Screening crystals of space group P3m1 by bulk modulus

We look among 10 crystals of space group P3m1 for one whose bulk modulus is 99.11 GPa, to within 6.00 GPa. Each candidate is calculated separately with SevenNet-l3i5 in SevenNet 0.13.0. For every candidate, the volume per atom is available from earlier calculations. They are listed below.

```
candidate,volume per atom (Å³)
Si5Ge2C3,13.817
SrMg2CO,15.995
Mg4Hg2TeSe5,29.352
Co2NiRh,11.917
Si5Ge7,22.339
NbWC,13.656
InAu2Pd,18.661
ScGaInN3,11.595
MgSnP2,25.807
Si5SnPbC5,13.745
```

Earlier results on crystals of space group P3m1 link the two properties. Where the volume per atom is larger, the bulk modulus is mostly lower, and this guides which candidate to try.

First candidate: Si5SnPbC5. Its bulk modulus comes out at 122.18 GPa. The result is above the target, so we move to a larger volume per atom. SrMg2CO has 15.995 Å³ and gives 62.14 GPa. Linear estimate from the last two results: a volume per atom of about 14.610 Å³. The closest remaining candidate is Si5Ge2C3 (13.817 Å³). Result: 96.50 GPa. That fits, so the search stops with this crystal after three runs.